Which of 9 crystals of space group P-62m has a density of states near the Fermi level of 0.44 states/eV per atom, to within 0.01 states/eV per atom? We calculate the density of states near the Fermi level for one candidate at a time, using HSE06 in the unnamed plane-wave code.

Here is the mean nearest-neighbour distance of each candidate, as found in earlier calculations.

```
candidate    mean nearest-neighbour distance (Å)
Al2Ir                                       2.57
HfMoSi                                      2.62
Pd2Si                                       2.46
NbMoSi                                      2.55
ZrTiSi                                      2.66
Ti6Si2Ge                                    2.58
Zr3Al3PdRh2                                 2.66
Al2Pd                                       2.60
Zr3Al3Cu2Pd                                 2.61
```

Earlier results for crystals of space group P-62m show that those with a larger mean nearest-neighbour distance mostly have a higher density of states near the Fermi level. We use this to guide our choice.

We start with NbMoSi, whose density of states near the Fermi level comes out as 0.26 states/eV per atom. The result is below the target, so the next candidate should have a larger mean nearest-neighbour distance. We choose HfMoSi, with 2.62 Å, and get 0.70 states/eV per atom. A straight line through the last two results puts the target at a mean nearest-neighbour distance of about 2.58 Å. Of the crystals left, Ti6Si2Ge comes nearest, with 2.58 Å, and it gives 0.44 states/eV per atom. That falls within the tolerance, so the search among the crystals is complete.